Here is how I searched the 12 phosphorus-doped crystals for one with a substitution energy of 3.4 eV, to within 0.1 eV. Each substitution energy was calculated separately with PBEsol in VASP 6.6.1.

The table below lists the change in volume per atom of each candidate, taken from earlier calculations.

```
candidate    crystal structure                     defect  change in volume (%)
BaSi2                     Pnma  P-doped, cell of 24 atoms                  −0.8
ScTaN2                P6_3/mmc  P-doped, cell of 32 atoms                   3.4
Si2Ge                     P3m1  P-doped, cell of 48 atoms                  −0.3
Si2PbC3                   P3m1  P-doped, cell of 36 atoms                  −0.5
Si4Ge2SnC3                P3m1  P-doped, cell of 30 atoms                   4.3
Hf2TiCN2                  P3m1  P-doped, cell of 24 atoms                   3.8
Al3CuAs2Se2              P-4m2  P-doped, cell of 32 atoms                  −0.7
MgSiAs2                  I-42d  P-doped, cell of 32 atoms                  −0.8
MgCdS2                  P4/mmm  P-doped, cell of 32 atoms                   0.1
BaNa2S2                  P-3m1  P-doped, cell of 30 atoms                   0.9
Si4GeC3                   Pmm2  P-doped, cell of 32 atoms                   3.4
Re3MoTe4S4                 R3m  P-doped, cell of 24 atoms                  −0.1
```

The choice was guided by earlier results for phosphorus-doped crystals, where those with a larger change in volume per atom mostly also have a higher substitution energy.

I started with P-doped Si2PbC3, whose substitution energy came out at 1.6 eV.

Since the result was below the target, I moved to P-doped BaNa2S2, with a larger change in volume per atom of 0.9 %, and got 3.4 eV.

That makes this crystal the one being looked for, and the search stops here.